Among 8 crystals of space group R-3, which one has a shear modulus of 21 GPa, within 1 GPa? Calculations with PET-OMat-S in UPET check one candidate at a time.

Earlier calculations give the volume per atom of each candidate. The table lists them.

| candidate | volume per atom (Å³) |
|---|---|
| VCrTe3 | 24.7 |
| ScAlBr6 | 28.2 |
| Mn3RuS8 | 14.0 |
| Y3Ag4 | 23.4 |
| NaNbO3 | 13.5 |
| MnNiC2O6 | 10.0 |
| Hf3Ni4 | 15.2 |
| RbAlC2O6 | 12.6 |

Earlier results for crystals of space group R-3 show that a larger volume per atom mostly goes with a lower shear modulus. We use this to choose. Start with MnNiC2O6. The result is 53 GPa. This is too high, so we need a larger volume per atom. Hf3Ni4 has 15.2 Å³. Its result is 43 GPa. A linear estimate from the last two results gives a volume per atom of about 26.6 Å³. The closest remaining candidate is ScAlBr6 (28.2 Å³). Its result is 20 GPa. ScAlBr6 gives 20 GPa, within the tolerance. Done after three runs.